This section identifies a crystal among 11 crystals that contain lanthanum whose density of states near the Fermi level equals 0.54 states/eV per atom within 0.04 states/eV per atom. Each candidate is calculated in turn with rev-vdW-DF2 in VASP 6.6.1. The candidates and their known mean atomic mass are as follows.

\begin{tabular}{lrr}
\hline
candidate & structure & mean atomic mass (u) \\
\hline
LaAl3Ag & I4mm & 65.55 \\
LaCd & CsCl type & 125.66 \\
LaCl & R-3m & 87.18 \\
LaFeO3 & cubic perovskite & 48.55 \\
LaTiAl4 & P6/mmm & 49.12 \\
LaNi2Sn2 & I4/mmm & 98.74 \\
LaMnO3 & cubic perovskite & 48.37 \\
La2AlFeO6 & Pmmm & 45.66 \\
LaIn & CsCl type & 126.86 \\
LaCoSO2 & Pmm2 & 52.38 \\
LaZn3 & Cu3Au type & 83.76 \\
\hline
\end{tabular}

We select candidates using earlier results for crystals that contain lanthanum, in which a higher mean atomic mass mostly accompanies a higher density of states near the Fermi level. We start with La2AlFeO6 and obtain a density of states near the Fermi level of 0.28 states/eV per atom. The value falls short of the target. We therefore choose LaCoSO2, whose mean atomic mass is higher at 52.38 u, and obtain 0.61 states/eV per atom. A linear estimate from the last two results places the target near a mean atomic mass of 50.95 u. The nearest remaining candidate, LaTiAl4 with 49.12 u, yields 0.63 states/eV per atom. Against expectation, the result for LaTiAl4 is further from the target, so the mean atomic mass gives only partial guidance. We keep searching. Since the result is too high, the next candidate has a lower mean atomic mass. LaMnO3 (48.37 u) gives 0.25 states/eV per atom. A higher mean atomic mass should raise the result, so we calculate LaFeO3, with 48.55 u, and find 0.54 states/eV per atom. With this result inside the tolerance, the search identifies this crystal and concludes after five runs.